### Matching a wanted maximum zone-centre phonon frequency without LO shift in Cr3GaO (Pm-3m) by changing the pressure

You want to know what pressure brings the maximum zone-centre phonon frequency without LO shift of Cr3GaO (Pm-3m) to 509.91 cm⁻¹, give or take 6.00 cm⁻¹. I find out with vdW-DF-cx in SIESTA. Keep in mind that the setup allows 0, 5, 10 and 15 GPa and nothing else.

The first run, at 0 GPa, gives 499.77 cm⁻¹. A value below the target came from the very first run, which used an extreme setting. Only the settings on the opposite side are left, and 5 GPa is tried next, giving 527.36 cm⁻¹. Although 509.91 cm⁻¹ falls between the results for the neighbouring settings 0 GPa and 5 GPa, neither of them comes within the tolerance, so the search ends without a match. Of the two, 0 GPa comes closest with 499.77 cm⁻¹, and interpolating linearly between them puts the target near 1.8 GPa.